## Matching a wanted band gap within crystals of space group Cmcm

Using the unnamed code with r2SCAN, we calculate the band gap of 9 crystals of space group Cmcm one by one until one comes to 3.234 eV, within 0.100 eV.

Below is the mean nearest-neighbour distance of each candidate, as obtained in earlier calculations.

| candidate | mean nearest-neighbour distance (Å) |
|---|---|
| CdSeO4 | 1.7444 |
| ZrCu2 | 2.5936 |
| Cs2InAgBr3Cl3 | 2.8365 |
| Na9Sn4 | 3.1200 |
| Al2SiO5 | 1.7738 |
| TiCu2 | 2.5608 |
| BaSn | 3.3205 |
| TiNb2N3 | 2.1718 |
| AgBF4 | 1.5835 |

Candidates are chosen using a trend seen in earlier results for crystals of space group Cmcm. Those with a larger mean nearest-neighbour distance mostly show a smaller band gap.

We begin with ZrCu2, which gives 0.000 eV. This is too low, so the next candidate has a smaller mean nearest-neighbour distance: CdSeO4, with 1.7444 Å. It gives 2.669 eV. To raise the value, the next candidate has a smaller mean nearest-neighbour distance. This is AgBF4 at 1.5835 Å, giving 3.675 eV. Status: no match found. The rule guiding the search, together with the results so far, puts the required mean nearest-neighbour distance between 1.5835 Å and 1.7444 Å. None of the candidates not yet computed lies there. Closest result: AgBF4, with 3.675 eV.